To find which of 11 crystals that contain tantalum has a minimum direct gap within 0.09 eV of 2.63 eV, I calculated the candidates in turn with r2SCAN, using VASP 6.6.1. Earlier calculations give the mean nearest-neighbour distance for each candidate, as follows:

| candidate | mean nearest-neighbour distance (Å) |
|---|---|
| Lu2TaNbO8 (Immm) | 2.014 |
| Ta3NbO10 (Pmm2) | 1.930 |
| Sr2TaAlO6 (Fm-3m) | 2.088 |
| TaGaPt (half-Heusler) | 2.607 |
| CsLiTa2O6 (P4/mmm) | 2.175 |
| LaLuTa2O8 (P2) | 1.987 |
| LuTa2AlO8 (P2) | 1.934 |
| RbLiTa2O6 (P4/mmm) | 2.156 |
| SrCaTaGaO6 (I-4) | 2.090 |
| ScTaO4 (P-1) | 1.982 |
| Ca2TaAlO6 (P4/mmm) | 2.037 |

Earlier results for crystals that contain tantalum show that those with a larger mean nearest-neighbour distance mostly have a smaller minimum direct gap, so I used that to guide my choice.

The first candidate was CsLiTa2O6. Its minimum direct gap is 2.50 eV.

Too low. Next I took SrCaTaGaO6, whose mean nearest-neighbour distance is smaller (2.090 Å), and got 4.72 eV.

From a linear estimate based on the last two results, the target should be near a mean nearest-neighbour distance of 2.170 Å. The closest remaining candidate is RbLiTa2O6, at 2.156 Å, which gave 2.64 eV.

So this one fits, and I did not need to look further.